I looked for a crystal among 13 crystals of space group P4/mmm with a refractive index of 1.792, within 0.040, calculating the refractive index for one candidate at a time with PBE in VASP. Each candidate's band gap was already available from earlier calculations. I list them here.

| candidate | band gap (eV) |
|---|---|
| CeHfO4 | 1.829 |
| Ba3ZrSn2O9 | 1.236 |
| KTlCl2 | 2.882 |
| BaCaF4 | 6.254 |
| NaLiTa2O6 | 2.297 |
| Ca6SbPCl6 | 1.757 |
| K2ClF | 4.956 |
| Mg2TaAlO6 | 1.698 |
| BaMgF4 | 5.092 |
| SrCaF4 | 6.770 |
| BaSrTe2 | 1.689 |
| BaSrF4 | 6.417 |
| Li2TaNbO6 | 1.558 |

Earlier results for crystals of space group P4/mmm show that those with a larger band gap mostly have a lower refractive index. I used this to guide the choice of the next candidate. Starting with CeHfO4, I obtain 2.589. To bring the result down, I turned to BaCaF4, which has a larger band gap of 6.254 eV. Its result is 1.524. A linear estimate from the last two points gives a band gap of about 5.140 eV, so I chose BaMgF4, whose band gap of 5.092 eV is the nearest among the remaining candidates. This gives 1.531. To raise the result, I turned to KTlCl2, which has a smaller band gap of 2.882 eV. Its result is 1.800. That is within the tolerance of the target, and I stopped the search at this crystal.